### Mg2GeO4 (I-42d): finding the biaxial strain in the (001) plane that gives the wanted minimum direct gap

The minimum direct gap of Mg2GeO4 (I-42d) should come to 5.112 eV (tolerance 0.008 eV). The biaxial strain in the (001) plane is varied, and each setting is calculated with HSE06 in VASP 6.6.1. Calculations are limited to -3, -1.5, 0, +1.5 and +3 %.

Starting at 0 %, the calculation gives 5.168 eV.

The value is above the target. To learn the direction, -3 % is tried next and gives 5.192 eV.

Wrong direction. The next run goes to the other side, +1.5 %, and gives 5.111 eV.

This meets the target of 5.112 eV. Search ends.